The mean nearest-neighbour distance of HfTi2O6 (C222) is to reach 1.8158 Å within 0.0010 Å. The pressure needed is found by calculations with PET-MAD-S 1.6 in UPET. Runs are possible only at 0, 1, 2 and 4 GPa.

First run at 0 GPa gives 1.8213 Å. 2 GPa comes next, because the value is too high and pressure usually brings the atoms closer together. It yields 1.8111 Å. A straight line through the last two runs reaches the target at about 1.1 GPa. The nearest available setting, 1 GPa, gives 1.8160 Å. That matches 1.8158 Å within tolerance, and the search stops here, after three runs.